Among 11 crystals that contain niobium, we seek one whose density of states near the Fermi level is 0.220 states/eV per atom, within 0.020 states/eV per atom. Calculations with revPBE in SIESTA check the candidates one at a time.

The volume per atom of every candidate is already known from earlier calculations. Here they are.

| candidate | volume per atom (Å³) |
|---|---|
| NbN (zinc blende) | 13.7 |
| HfNbN2 (P-6m2) | 11.4 |
| Nb3W (P4/mmm) | 17.8 |
| TaNb3P4 (Imm2) | 16.2 |
| ZrNbSi4 (Amm2) | 16.2 |
| Ta3Nb2C5 (R3m) | 13.6 |
| Nb2Cu (P4/mmm) | 18.5 |
| ZrHfNbN3 (Imm2) | 11.8 |
| NbN (NiAs type) | 10.9 |
| Nb2Si3C5 (R3m) | 12.3 |
| Ta2NbC3 (P-6) | 12.4 |

Earlier results for crystals that contain niobium show a pattern. Those with a larger volume per atom mostly have a higher density of states near the Fermi level. This guides the choice of the next candidate. HfNbN2 comes first. It gives 0.354 states/eV per atom. Too high. NbN (NiAs type) has a smaller volume per atom, namely 10.9 Å³, so it comes next. It gives 0.210 states/eV per atom. That matches the target of 0.220 states/eV per atom. The search ends here, after two runs.